To find the biaxial strain in the (001) plane at which the volume per atom of GaAs (zinc blende) is 23.8 Å³, within 0.1 Å³, I ran a series of calculations with Tersoff in LAMMPS 22 Jul 2025. Runs are possible only at 0, +1.5, +3 and +4.5 %, so that is the set of settings to choose from.

To begin with I tried 0 %, which gave 22.6 Å³.

Since the value was too low and stretching a crystal usually gives it more volume, the sensible next step was +1.5 %. It gave 23.0 Å³.

A linear estimate from the last two runs gives roughly +4.5 %, and since +4.5 % is the nearest available setting, I ran that and obtained 23.7 Å³.

Since this lies within the tolerance, the search was complete after three runs.